# Screening crystals of space group P-6m2 for a target mean nearest-neighbour distance

The goal is a mean nearest-neighbour distance of 2.375 Å, with a tolerance of 0.030 Å. We go through 9 crystals of space group P-6m2 one at a time and calculate the mean nearest-neighbour distance with PBEsol in VASP. The following table gives the mean atomic mass of the candidates, known before the search.

```
candidate  mean atomic mass (u)
LiCo6P4                      44
YGaIn2O6                     48
Fe2CoPt                      91
VGeH                         42
Mn3Pt2Re3                   139
KSrCO3F                      29
HfSiO4                       45
Ti2IN                        59
Ti6AlSiC4                    33
```

Earlier results for crystals of space group P-6m2 show that those with a higher mean atomic mass mostly have a larger mean nearest-neighbour distance. This guides the choice of the next candidate.

The search begins with VGeH. Its mean nearest-neighbour distance comes out at 2.075 Å. This is too low, so the next candidate has a higher mean atomic mass: Fe2CoPt, at 91 u. It gives 2.496 Å. Too high, so we turn to Ti2IN, whose mean atomic mass of 59 u is lower. It gives 2.367 Å. With this result, the crystal matches the target, and the search finishes.